The task is to find the biaxial strain in the (001) plane at which the band gap of ZrHf3O8 (C2/m) reaches 3.73 eV, within 0.01 eV. Each run is a PBE calculation in CP2K 2026.2. Calculations can be performed at -3, -2, -1 and 0 % only.

The first run, at 0 %, gives 3.65 eV. With the first run at an end of the range and its value too low, only one direction is left to explore. The workflow continues with −1 %: 3.68 eV. A straight line through the last two runs reaches the target at about −2.7 %. The nearest available setting is −3 %, which gives 3.73 eV. That lies within the tolerance, which ends the search.